We determine, with PET-OMAD-S calculations in UPET, the strain along [001] under uniaxial stress that brings the density of GeO2 (rutile) to 6.199 g/cm³ within 0.004 g/cm³. Calculations are available only at -4.5, -3, -1.5 and 0 %.

The search begins at 0 %, with a result of 6.147 g/cm³. So far the value is too low. The next setting, -1.5 %, is chosen on the side indicated by the fact that stretching a crystal usually lowers its density, and it gives 6.173 g/cm³.

The last two runs, joined by a straight line, point to about -3.0 %. At -3 %, the nearest available setting, the result is 6.199 g/cm³. This run is within the tolerance, and the search concludes after three runs.